Finding a match for a specified effective electron mass among crystals of three elements

The goal was to identify which of 14 crystals of three elements has an effective electron mass of 0.47 mₑ to within 0.02 mₑ. For this purpose, the effective electron mass was calculated with r2SCAN+D4 in VASP, one candidate after another.

The following table gives, for each candidate, the minimum direct gap known from earlier calculations.

| candidate | minimum direct gap (eV) |
|---|---|
| BaClF (P4/nmm) | 5.94 |
| KCaF3 (cubic perovskite) | 7.25 |
| KMgSb (P4/nmm) | 1.73 |
| MgZn3S4 (P3m1) | 2.92 |
| MgZn3Te4 (P3m1) | 1.90 |
| Ga2SeS (P6_3mc) | 1.79 |
| LaAlO3 (Imma) | 4.32 |
| LiSbO3 (R-3) | 4.00 |
| Cu2ICl (P4mm) | 1.43 |
| NaInCl4 (P3m1) | 0.83 |
| BiTeI (P6_3mc) | 1.56 |
| Li5BiO (F-43m) | 0.52 |
| CdHgS2 (P-4m2) | 0.63 |
| BPO4 (I-4) | 8.57 |

Earlier results for crystals of three elements link a larger minimum direct gap to a larger effective electron mass in most cases, and this tendency served as a guide in choosing among them.

The first candidate, BPO4, gives an effective electron mass of 0.56 mₑ.

As the value lies above the target, the search continued with KCaF3, which has a smaller minimum direct gap of 7.25 eV and gives 0.56 mₑ.

The value exceeds the target, and we therefore selected BaClF, whose minimum direct gap of 5.94 eV is smaller. Its calculation gives 0.55 mₑ.

This is above the target, so we turned to a crystal with a smaller minimum direct gap, namely LaAlO3 (4.32 eV), which gives 0.61 mₑ.

The value for LaAlO3 departs further from the target, against the expected trend, so the minimum direct gap evidently does not determine the outcome on its own. We nevertheless continued the search. As the value lies above the target, the search continued with MgZn3Te4, which has a smaller minimum direct gap of 1.90 eV and gives 0.13 mₑ.

A straight line through the last two results puts the target at a minimum direct gap of about 3.61 eV. Of the candidates left, LiSbO3 comes nearest, with 4.00 eV. It gives 0.45 mₑ.

This crystal is therefore the one sought, and the search ended after six runs.